# Searching among chlorine vacancies in crystals that contain chlorine for a target defect formation energy

Goal: find which of 15 chlorine vacancies in crystals that contain chlorine has a defect formation energy of 2.5 eV, within 0.1 eV. We calculate the defect formation energy one candidate at a time with PBE in VASP 6.6.1. Each candidate's maximum shift of a host atom is known from previous calculations and listed below.

```
candidate    crystal structure                                                                  defect  max. shift of a host atom (Å)
LaCl3                   P6_3/m                                            Cl vacancy, cell of 23 atoms                          0.203
Cd2HgCl6                     –                      Cl vacancy (next to 3 Cd), sheet, cell of 26 atoms                          0.404
YClO                    P4/nmm                                            Cl vacancy, cell of 23 atoms                          0.178
RbClO3                     R3m                                            Cl vacancy, cell of 34 atoms                          1.240
CsK3Cl4                  Pm-3m                              Cl vacancy (next to 6 K), cell of 31 atoms                          0.086
Li2MnCl4                I4/mmm                              Cl vacancy (5-fold site), cell of 27 atoms                          0.295
MgCl2                 P4_2/mnm     Cl vacancy, −1% biaxial strain in the (001) plane, cell of 23 atoms                          0.112
Ag2BrCl                   R-3m  Cl vacancy, −1.5% biaxial strain in the (0001) plane, cell of 27 atoms                          0.373
Ag4Br3Cl                 Pm-3m                                            Cl vacancy, cell of 31 atoms                          0.335
Rb4FeSbCl12             P4/mmm                              Cl vacancy (site 2 of 4), cell of 35 atoms                          0.637
AlCl3                     R-3c                                            Cl vacancy, cell of 31 atoms                          0.257
Ni3Sn2PCl                  R3m                                            Cl vacancy, cell of 27 atoms                          0.293
Ca6BiPCl6               P4/mmm                              Cl vacancy (site 2 of 3), cell of 27 atoms                          0.049
CsMgCl3               P6_3/mmc                                            Cl vacancy, cell of 29 atoms                          0.095
TlCl                 rock salt                                            Cl vacancy, cell of 31 atoms                          0.102
```

Earlier work on chlorine vacancies in crystals that contain chlorine suggests a rule of thumb: where the maximum shift of a host atom is larger, the defect formation energy is mostly lower. We follow it here.

Starting with the Cl vacancy in Ca6BiPCl6: 4.4 eV.

Too high, so we chose the Cl vacancy in Cd2HgCl6, with a larger maximum shift of a host atom of 0.404 Å. It gives 2.6 eV.

That settles it: this is the crystal we were looking for.